The search ran over 11 films that contain niobium, looking for a density of states near the Fermi level of 0.70 states/eV per atom within 0.02 states/eV per atom. Candidates were calculated one after another with r2SCAN in the unnamed code.

The table below gave the mean nearest-neighbour distance for every candidate, taken from earlier calculations.

<table>
<tr><th>candidate</th><th>crystal structure</th><th>film</th><th>mean nearest-neighbour distance (Å)</th></tr>
<tr><td>NbRuO2(110)</td><td>–</td><td>8 Å, Ru at the surface</td><td>2.018</td></tr>
<tr><td>TiNb2N3(010)</td><td>Cmcm</td><td>7.6 Å</td><td>2.122</td></tr>
<tr><td>Nb2Mo3(010)</td><td>C2/m</td><td>13.5 Å</td><td>2.702</td></tr>
<tr><td>NbSiC2(10-10)</td><td>P6_3mc</td><td>13.7 Å</td><td>1.925</td></tr>
<tr><td>NbPSe(001)</td><td>Immm</td><td>12.4 Å</td><td>2.536</td></tr>
<tr><td>Nb2SbC(11-20)</td><td>P6_3/mmc</td><td>8.3 Å</td><td>2.322</td></tr>
<tr><td>NbSiAs(100)</td><td>P4/nmm</td><td>7.0 Å</td><td>2.565</td></tr>
<tr><td>TaNbAsP(100)</td><td>Imm2</td><td>10.1 Å</td><td>2.499</td></tr>
<tr><td>TiTaNbC3(11-20)</td><td>P3m1</td><td>9.3 Å</td><td>2.128</td></tr>
<tr><td>NbN(11-20)</td><td>NiAs type</td><td>7.5 Å</td><td>2.105</td></tr>
<tr><td>Nb5W2(100)</td><td>I4/mmm</td><td>4.8 Å</td><td>2.644</td></tr>
</table>

The choice was guided by earlier results for films that contain niobium, where those with a larger mean nearest-neighbour distance mostly also had a higher density of states near the Fermi level. We started with Nb2SbC(11-20), which gave 0.58 states/eV per atom. With the result below the target, we chose NbSiAs(100), which had a larger mean nearest-neighbour distance at 2.565 Å, and got 0.50 states/eV per atom. For NbSiAs(100) the value went the wrong way, which showed that mean nearest-neighbour distance did not tell the whole story. The search continued. Since the result was below the target, we moved to a larger mean nearest-neighbour distance and took Nb2Mo3(010) (2.702 Å), which gave 0.71 states/eV per atom. That result met the target, and we were done after three runs.